Calculations with SevenNet-0 in SevenNet are used to find which of 10 crystals that contain cadmium has a Young's modulus of 35.09 GPa to within 4.00 GPa, treating one candidate at a time.

The table below lists the formation energy of each candidate, as obtained in earlier calculations.

```
candidate    structure  formation energy (eV/atom)
CdPbTeSe           R3m                     -0.4561
Mg3Zn3Cd2O8         Cm                     -1.7792
MgZnCd3Te5         R3m                     -0.5632
TiCdSO2         P4/mmm                     -1.7171
ZnCdSnO4          Pmma                     -1.4483
ZnCd3Te2Se2       P3m1                     -0.5347
ZnCd3TeSe3         R3m                     -0.5979
CdO          rock salt                     -1.0451
Mg3CdH6F2         Amm2                     -0.8025
CdPbSeS            R3m                     -0.5237
```

Earlier results for crystals that contain cadmium show that those with a higher formation energy mostly have a lower Young's modulus. This guides the choice of candidates. The first calculation concerns MgZnCd3Te5. Its Young's modulus comes out at 30.20 GPa. As the value is too low, a candidate with a lower formation energy is selected, namely ZnCd3TeSe3, with -0.5979 eV/atom. Its result is 37.17 GPa. The result matches the target of 35.09 GPa within the tolerance, so this crystal is the one sought, found after two runs.